At what biaxial strain in its plane does the maximum zone-centre phonon frequency without LO shift of VSeS (single layer) reach 377.2 cm⁻¹, to within 0.9 cm⁻¹? We answer this with calculations using PET-OMat-S in UPET 0.3.1. We can carry out runs at -1, -0.5, 0, +0.5 and +1 % and at no other settings.

The first run, at 0 %, gives 381.2 cm⁻¹.

Too high, then. One point says nothing about direction, so we add a run at -0.5 % and obtain 385.8 cm⁻¹.

A linear estimate from the last two runs puts the target near +0.43 %. The nearest setting we can use is +0.5 %, and it gives 376.9 cm⁻¹.

This result lies within the tolerance, which completes the search.

To keep track of the procedure, the table below shows every run in turn, from the first to the last.

```
strain (%)  max. phonon at Γ, no LO shift (cm⁻¹)
0                                          381.2
-0.5                                       385.8
0.5                                        376.9
```